The question here is simple: which pressure gives TaNbC2 (R-3m) a minimum optical phonon frequency of 103 cm⁻¹, to within 1 cm⁻¹? We answer it step by step with PET-OMat-S calculations in UPET. Only the following settings are available for the runs: 0, 1.5, 3 and 6 GPa.

Starting at 0 GPa, we obtain 93 cm⁻¹. As the first run was made at an end of the range and fell short, there is just one direction left to explore. Trying 1.5 GPa gives 96 cm⁻¹. A linear estimate from the last two runs points to about 5.0 GPa. The nearest setting we can use is 6 GPa, and it gives 103 cm⁻¹. This is within the tolerance, so the search ends here.